From a set of 9 films that contain phosphorus, a crystal with an electron affinity of 3.472 eV, within 0.040 eV, is to be found. For this, PBE+D3(BJ) calculations in GPAW are carried out on one candidate after another. The geometries were not optimized with the present method. They had been relaxed with PBEsol in advance. Values of the band gap from earlier calculations are available for all candidates and are collected below.

| candidate | crystal structure | film | band gap (eV) |
|---|---|---|---|
| Ga3SbAsP(11-20) | P3m1 | 4.1 Å | 1.57 |
| Al2InAsP2(100) | Imm2 | 6.0 Å | 0.49 |
| Al5AsP4(100) | I-4 | 13.1 Å | 0.42 |
| Sb2PClO(100) | P4/nmm | 3.9 Å | 0.81 |
| Ga2InAs2P(100) | I-4m2 | 8.1 Å | 0.93 |
| InBP2(11-20) | R3m | 3.6 Å | 1.20 |
| AlGaInP3(010) | Imm2 | 9.9 Å | 0.94 |
| AlGa2As2P(11-20) | P3m1 | 5.9 Å | 0.31 |
| GaP(10-10) | wurtzite | 13.3 Å | 1.39 |

In earlier results for films that contain phosphorus, the band gaps and electron affinities mostly move in opposite directions: a larger band gap goes with a smaller electron affinity. The search draws on this.

1. The first calculation concerns Al5AsP4(100). Its electron affinity comes out at 4.665 eV.
2. The result lies above the target. Moving to a larger band gap, the next candidate is GaP(10-10) (1.39 eV), which gives 3.783 eV.
3. To bring the result down, a candidate with a larger band gap is needed. The next calculation is for Ga3SbAsP(11-20), with a band gap of 1.57 eV, and gives 3.470 eV.

With this result inside the tolerance, the search identifies this crystal as the one sought.